The question was which of 9 crystals that contain silicon has a Young's modulus of 196 GPa, within 7 GPa. We calculated the Young's modulus for one candidate at a time with SevenNet-l3i5 in SevenNet. The table below lists the formation energy of each candidate, taken from earlier calculations.

| candidate | structure | formation energy (eV/atom) |
|---|---|---|
| CoCuSi2As2 | R3m | -0.155 |
| ZrSi2Ge2C | Imm2 | -0.016 |
| NiPt4W2Si5 | Pm | -0.438 |
| TaSi2C3 | Imm2 | -0.084 |
| Co6Si5Ge | Pmm2 | -0.418 |
| Si5Ge6Sn | P3m1 | 0.047 |
| ZrSiGe2O8 | Pmmm | -2.116 |
| La2MgSiO6 | P4/mmm | -3.014 |
| Hf4Si2GeSnO16 | P-4m2 | -2.813 |

We used a trend from earlier results for crystals that contain silicon: those with a higher formation energy mostly have a lower Young's modulus.

We started with ZrSi2Ge2C, which gave 26 GPa.

Since the result was too low, we chose Hf4Si2GeSnO16, with a lower formation energy (-2.813 eV/atom). Its result was 197 GPa.

This was the crystal we were looking for, so the search ended after two runs.